# TiWTe3Se (P3m1): the pressure at which a target volume per atom is reached

This page records a search for the pressure that gives TiWTe3Se (P3m1) a volume per atom of 24.27 Å³, within 0.09 Å³. All runs were made with rev-vdW-DF2 in VASP 6.6.1. No settings other than 0, 1, 2 and 3 GPa are accessible for the runs.

A starting run at 0 GPa yields 25.12 Å³. It is known that pressure lowers the volume per atom. With the current value too high, the search was therefore moved to 2 GPa, which gave 23.77 Å³.

A straight line through the last two runs reaches the target at about 1.3 GPa. The nearest available setting, 1 GPa, gives 24.27 Å³. The target of 24.27 Å³ is reached within the tolerance. No further settings were tried.